Finding the biaxial strain in the (0001) plane that gives Al2AsP (R3m) the wanted density

I ran GFN1-xTB in tblite 0.8.0 to find the biaxial strain in the (0001) plane at which Al2AsP (R3m) reaches a density of 3.050 g/cm³. The tolerance was 0.006 g/cm³. I can only run it at 0, +1, +2 and +3 %.

The first run, at 0 %, gives 3.094 g/cm³. The current value is too high. The relevant fact here is that stretching a crystal usually lowers its density. Following it, the next setting is +2 %. That run gives 3.009 g/cm³. A straight line through the last two runs reaches the target at about +1.0 %. The nearest available setting is +1 %, which gives 3.051 g/cm³. That is close enough to the target of 3.050 g/cm³, and I stopped there.